### Crystals that contain strontium screened for a target transverse speed of sound

This search covers 14 crystals that contain strontium. The goal is a transverse speed of sound of 3.4 km/s, within 0.1 km/s. Candidates are calculated one at a time with PBEsol in Quantum ESPRESSO. We already have the mean atomic mass of each candidate. The table shows these values.

| candidate | mean atomic mass (u) |
|---|---|
| SrCa3Se4 (Pm-3m) | 65.47 |
| Sr2AuP (Heusler) | 100.80 |
| Sr3CaSe4 (Pm-3m) | 77.35 |
| Sr3SeS2 (P-3m1) | 67.66 |
| SrTl (CsCl type) | 146.00 |
| SrCaS2 (P4/mmm) | 47.95 |
| Sr3PbO (Pm-3m) | 97.21 |
| SrCaTi2O6 (Fm-3m) | 31.94 |
| CsSr2AsI2 (P-6m2) | 106.15 |
| SrCu2Se2 (I4/mmm) | 74.53 |
| Sr2BrN (R-3m) | 67.29 |
| SrZrN2 (R-3m) | 51.71 |
| Sr2CaTe3 (P-3m1) | 99.69 |
| SrFe2P2 (I4/mmm) | 52.25 |

For crystals that contain strontium, earlier results link two properties. A higher mean atomic mass mostly comes with a lower transverse speed of sound. We pick candidates with this in mind.

We start with Sr2BrN. The result is 2.5 km/s. The last result is too low. We therefore try SrCaTi2O6, whose mean atomic mass of 31.94 u is lower. This gives 5.0 km/s. Draw a straight line through the last two points. It meets the target at a mean atomic mass of about 54.56 u. We take SrFe2P2, with 52.25 u, which gives 3.4 km/s. The value agrees with 3.4 km/s within the tolerance. So this crystal is the one we wanted.